### Tuning the density of PtSiSnC (P3m1) by pressure

Question: at which pressure does the density of PtSiSnC (P3m1) reach 9.644 g/cm³, within 0.040 g/cm³? Calculations with PBE in the unnamed code answer it. Runs can be made only at 0, 3, 6, 9 and 12 GPa. Settings in between cannot be run.

Start at 0 GPa. Result: 8.805 g/cm³.

Because pressure raises the density and the current value is too low, the next setting to try is 3 GPa. This yields 9.040 g/cm³.

Draw a straight line through the last two results. It meets the target at roughly 10.7 GPa. Next run: 12 GPa, giving 9.631 g/cm³.

The target was 9.644 g/cm³. This result is within the tolerance, so the search ends.